Finding the pressure at which Si4Ge3Pb2C3 (P3m1) has the lattice parameter c we want

The goal is a lattice parameter c of 21.5291 Å for Si4Ge3Pb2C3 (P3m1), within 0.0080 Å. We look for the pressure that gives it. The runs use optB88-vdW in CP2K 2026.2. The catch is that runs exist for 0, 0.5, 1 and 1.5 GPa and for nothing in between.

The first run is at 0 GPa. It gives 21.5844 Å.

Right now we are too high. From physics, pressure usually shortens the lattice parameters. So the next run should use 0.5 GPa. That run gives 21.5265 Å.

This is close enough to 21.5291 Å. We are done, after two runs.